Tuning the transverse strain of HfTi2V2N5 (R-3m) by strain along [0001] under uniaxial stress

We seek the strain along [0001] under uniaxial stress for which the transverse strain of HfTi2V2N5 (R-3m) equals 0.504 % within 0.050 %. The calculations are done with PET-OMat-S using UPET 0.3.1. The set of possible settings was limited to -1.6, -0.8, +0.8 and +1.6 %.

At +1.6 %, the calculation yields -0.506 %. The result so far is too low. It is known that a crystal that is stretched in one direction usually shrinks across it. The next run therefore uses -0.8 %. It gives 0.250 %. A linear estimate from the last two points puts the target near -1.61 %. We run at -1.6 %, the closest setting available. The result is 0.498 %. The tolerance is met, and the search stops after three runs.